The task is to find the biaxial strain in the (001) plane at which the minimum direct gap of Si3N4 (I-43d) reaches 4.00 eV, within 0.01 eV. PBEsol calculations in the unnamed plane-wave code provide the answer. We can run calculations only at 0, +1, +2 and +3 %.

We start at 0 % and obtain 4.14 eV. The search opens at the extreme end of the range, and the result there is too high. That leaves settings on one side only. We run +2 % next and obtain 4.00 eV. This lies within the tolerance around the target of 4.00 eV, so the search stops after two runs.